Out of 12 crystals of space group Cm, which one has a band gap of 3.66 eV (within 0.10 eV)? To find out, we calculated the band gap for the candidates one after the other, using PBEsol in VASP.

For each candidate, the mean nearest-neighbour distance is known from previous calculations:

| candidate | mean nearest-neighbour distance (Å) |
|---|---|
| CaInTlN2 | 2.32 |
| LaLu3Y2O9 | 2.22 |
| Zr3SnO8 | 2.00 |
| TaNb2C3 | 2.25 |
| GeSn3C2 | 2.27 |
| Zn2Al3GaO8 | 1.90 |
| Cd2Bi2S4IBr | 2.65 |
| Ta2Nb4O15 | 1.92 |
| Ga3In3Sb2As4 | 2.53 |
| Ga12BiSb4AsP6 | 2.42 |
| KNO2 | 1.64 |
| Sn2TeS | 2.94 |

Earlier results for crystals of space group Cm show that those with a larger mean nearest-neighbour distance mostly have a smaller band gap. We used this to guide which candidate to try.

We started with Cd2Bi2S4IBr, which gives 1.67 eV.

Since this is too low, the next candidate should have a smaller mean nearest-neighbour distance. We chose LaLu3Y2O9 (2.22 Å) and got 3.68 eV.

This meets the target: LaLu3Y2O9 gives 3.68 eV, which is close enough to 3.66 eV. We needed two runs in total.